Selecting from crystals that contain gallium by minimum optical phonon frequency

From a set of 16 crystals that contain gallium, a crystal with a minimum optical phonon frequency of 113.5 cm⁻¹, within 3.0 cm⁻¹, is to be found. For this, PBEsol calculations in VASP are carried out on one candidate after another. The following table gives, for each candidate, the volume per atom taken from earlier calculations.

```
candidate,structure,volume per atom (Å³)
GaInB2N4,Cm,9.291
Ga4SbAsP2,R3m,22.749
AlGa4InAs6,Cm,23.573
Ba2TaGaO6,Fm-3m,12.962
Sc3Zn2GaO8,R-3m,11.462
Al4GaAsP4,R3m,20.867
SrGa2,P6/mmm,24.995
Al2GaIn2P5,R3m,22.275
Y5GaN6,P-6m2,15.970
Ga2InSbP2,I-4m2,24.529
Al2Ga3Sb4As,Imm2,27.585
Sc2AlGaSe6,R3,22.333
Al4Ga2As5P,P3m1,22.414
Ga3AlN4,R3m,11.143
AlGa4N5,I-4,11.181
Al2GaAs2N,I-4m2,17.624
```

In earlier results for crystals that contain gallium, the volumes per atom and minimum optical phonon frequencies mostly move in opposite directions: a larger volume per atom goes with a lower minimum optical phonon frequency. The search draws on this. Beginning with Al2GaIn2P5, the calculation yields a minimum optical phonon frequency of 43.3 cm⁻¹. To bring the result up, a candidate with a smaller volume per atom is needed. The next calculation is for Sc3Zn2GaO8, with a volume per atom of 11.462 Å³, and gives 104.0 cm⁻¹. The straight line defined by the two most recent results reaches the target at a volume per atom near 9.770 Å³. Accordingly, GaInB2N4 is calculated next, its volume per atom of 9.291 Å³ being the closest among those left. The result is 111.4 cm⁻¹. This satisfies the tolerance, so the crystal is the one sought. The search required three runs in total.